## Locating a crystal with a specified substitution energy among point defects in crystals that contain tantalum

To find a crystal among 8 point defects in crystals that contain tantalum with a substitution energy of 1.4 eV, within 0.2 eV, the candidates were calculated one by one with MACE-MPA-0+D3(BJ), using MACE 0.3.16.

Earlier calculations had provided the change in volume per atom for every candidate. These values are given in the following table.

```
candidate,crystal structure,defect,change in volume (%)
YTaO4,P2_1,"N-doped, cell of 24 atoms",1.1
TaNbO5,Pmn2_1,"N-doped, cell of 28 atoms",0.3
ScTaSi2O8,I-4m2,"Sb-doped, cell of 36 atoms",3.9
TaCuS3,Pnma,"Nb-doped, cell of 40 atoms",-0.1
TaAlO4,I4_1md,"Sn-doped, cell of 36 atoms",2.5
TaAs,I4_1md,"P-doped, cell of 36 atoms",-0.6
TaBO4,I4_1/amd,"Si-doped, cell of 36 atoms",2.7
Ta3S5,P1,"W-doped, cell of 32 atoms",-0.9
```

The choice was guided by earlier results for point defects in crystals that contain tantalum, in which a larger change in volume per atom mostly went with a higher substitution energy. The search began with Sb-doped ScTaSi2O8, which gave 6.6 eV. Since the result was too high, the next candidate was chosen with a smaller change in volume per atom. This was N-doped TaNbO5 (0.3 %), which gave 4.1 eV. To bring the value down, the search moved to a smaller change in volume per atom: W-doped Ta3S5, with −0.9 %, gave 1.5 eV. The search therefore ended with this crystal, which came within the tolerance of the target.